### Which thickness of a film with (110) faces gives the target minimum direct gap for HgZnTe2 (I-42d)

I wanted to find the thickness of a film with (110) faces at which HgZnTe2 (I-42d) had a minimum direct gap of 1.94 eV, to within 0.02 eV, and ran HSE06 calculations in the unnamed code to find it. The set of settings open to calculation was 6.7, 8.9, 11.1 and 13.4 Å, and nothing else.

Starting at 11.1 Å, I got 1.69 eV.

This was too low. With only one result I could not tell which way to move, so the second run was at 8.9 Å, giving 1.85 eV.

Right direction, not far enough. The next run, further along at 6.7 Å, gave 1.94 eV.

With that run inside the tolerance, the search was complete after three runs.

The table below lists every run from above, in the order it was made.

\begin{tabular}{lr}
\hline
thickness (Å) & minimum direct gap (eV) \\
\hline
11.1 & 1.69 \\
8.9 & 1.85 \\
6.7 & 1.94 \\
\hline
\end{tabular}